## Screening films that contain sodium for a target band gap

Which of 13 films that contain sodium reaches a band gap of 1.638 eV, within 0.200 eV? Candidates are calculated one after another with PBEsol in the unnamed plane-wave code. Earlier calculations give the mean nearest-neighbour distance for each candidate:

| candidate | crystal structure | film | mean nearest-neighbour distance (Å) |
|---|---|---|---|
| Na3I2Br(11-20) | P-6m2 | 4.3 Å | 2.924 |
| Na5LiC6(010) | Imm2 | 6.1 Å | 1.864 |
| NaLiAl2Se4(110) | C222_1 | 13.2 Å | 2.418 |
| NaPN2(110) | I-42d | 7.0 Å | 1.792 |
| NaLiGa8(010) | C2/m | 6.3 Å | 2.636 |
| NaAuSe(11-20) | P6_3/mmc | 8.8 Å | 2.595 |
| K2NaAlF6(110) | Fm-3m | 11.5 Å | 2.029 |
| Na2Ag3Cl5(010) | C2/m | 5.9 Å | 2.568 |
| Na2CeYSe4(010) | C2/m | 4.2 Å | 2.751 |
| Na3SbSe4(001) | I-43m | 7.4 Å | 2.678 |
| NaScZn4N4(100) | P2/m | 5.8 Å | 2.045 |
| NaPb3(111) | Cu3Au type | 16.8 Å | 3.321 |
| NaBiS2(11-20) | R-3m | 6.1 Å | 2.757 |

Earlier results for films that contain sodium mostly pair a larger mean nearest-neighbour distance with a smaller band gap. The next candidate is chosen on that basis.

First run: NaBiS2(11-20), giving 0.508 eV.

The result is below target. Next is NaLiAl2Se4(110), with a smaller mean nearest-neighbour distance of 2.418 Å, giving 2.394 eV.

The last two results, joined by a straight line, point to a mean nearest-neighbour distance of about 2.554 Å. Next is Na2Ag3Cl5(010) (2.568 Å): 1.983 eV.

A straight line through the last two results puts the target at a mean nearest-neighbour distance of about 2.694 Å. Closest among those left is Na3SbSe4(001) (2.678 Å), which gives 1.593 eV.

Na3SbSe4(001) gives 1.593 eV, which meets 1.638 eV. Total: four runs.